## Selecting from crystals that contain aluminium by mean nearest-neighbour distance

Using GPAW with PW91, we calculate the mean nearest-neighbour distance of 9 crystals that contain aluminium, one at a time, until one reaches 3.1341 Å within 0.0300 Å.

We list the known mean atomic mass for each candidate here.

| candidate | structure | mean atomic mass (u) |
|---|---|---|
| Al2Pd | antifluorite | 53 |
| AlH3 | R-3c | 8 |
| AlInO3 | R3c | 38 |
| AlIn | R-3m | 71 |
| GaAlP2 | P3m1 | 40 |
| Al3Pt2 | P-3m1 | 94 |
| GaAl3As4 | P-43m | 56 |
| Al2GaP3 | Imm2 | 36 |
| GaAlN2 | P3m1 | 31 |

In earlier results for crystals that contain aluminium, candidates with a higher mean atomic mass were mostly those with a larger mean nearest-neighbour distance. This informs which one we try next.

Our first calculation, for AlH3, yields 1.7198 Å.

The result is below the target. Next is AlIn, with a higher mean atomic mass of 71 u, giving 3.1449 Å.

This is the crystal we were after, which completes the search.